We are looking among 13 crystals that contain scandium for one with a maximum zone-centre phonon frequency without LO shift of 662 cm⁻¹, give or take 20 cm⁻¹. Candidates are calculated one by one with PET-OMAD-S in UPET 0.3.1.

We already have the bulk modulus of every candidate from earlier calculations. The table sums it up.

| candidate | bulk modulus (GPa) |
|---|---|
| Cs2ScCuCl6 (P-3m1) | 16.9 |
| ScNbSn4 (F222) | 91.1 |
| Y3Sc2InP6 (P3m1) | 89.1 |
| ScZn2 (I4/mmm) | 78.9 |
| Sc2AlInN4 (R-3m) | 204.5 |
| ScTiCN (R3m) | 214.1 |
| Y2Sc3N5 (I4/mmm) | 179.5 |
| LuScN2 (C2/m) | 185.3 |
| Sc2AlN3 (I4/mmm) | 208.0 |
| YSc2InN4 (R3m) | 183.8 |
| ScInN2 (P4/mmm) | 181.7 |
| YSc3As4 (R-3m) | 83.0 |
| Y6ScGaN8 (C2/m) | 167.4 |

Earlier results for crystals that contain scandium show that a higher bulk modulus mostly goes with a higher maximum zone-centre phonon frequency without LO shift. We use that to guide the choice. Starting with Y6ScGaN8, we get a maximum zone-centre phonon frequency without LO shift of 588 cm⁻¹. The result is below target, so a higher bulk modulus is called for. LuScN2 has 185.3 GPa and comes out at 607 cm⁻¹. Below target, so on to Sc2AlInN4, where the bulk modulus is higher (204.5 GPa). It gives 665 cm⁻¹. That matches the target of 662 cm⁻¹, and the search ends with this crystal.